### Finding the thickness of a film with (10-10) faces that gives CdS (wurtzite) a chosen band gap

For CdS (wurtzite), which thickness of a film with (10-10) faces gives a band gap of 2.88 eV, within 0.02 eV? We answer this with calculations in GPAW, using PBE0@PBE. All structures had first been relaxed with PBE, and the calculations were then done on them. Calculations can be run only at the following settings: 7.3, 10.9, 14.5 and 18.1 Å.

The first run, at 14.5 Å, gives 2.94 eV. That is too high, and one run does not show which way to go, so a second run is made at 7.3 Å. It gives 3.21 eV. The last step went the wrong way, so the next run is at 18.1 Å, on the other side. It gives 2.88 eV. Since this is close enough to 2.88 eV, the search ends at this point.